The question here concerns InS (single layer): for what strain along the line at right angles to a shortest lattice vector under uniaxial stress is its minimum direct gap equal to 2.59 eV, within 0.01 eV? I address it with HSE06@PBE, as implemented in GPAW. The crystal structures used here had previously been relaxed with PBE. The available data are limited to the settings -1.5, -0.75, 0, +0.75 and +1.5 %.

At 0 %, the starting point, the result is 2.49 eV. Being below the target, this result calls for a second run to establish the direction. At -1.5 % I obtain 2.59 eV. With this result inside the tolerance, no further runs are needed. The search took two runs.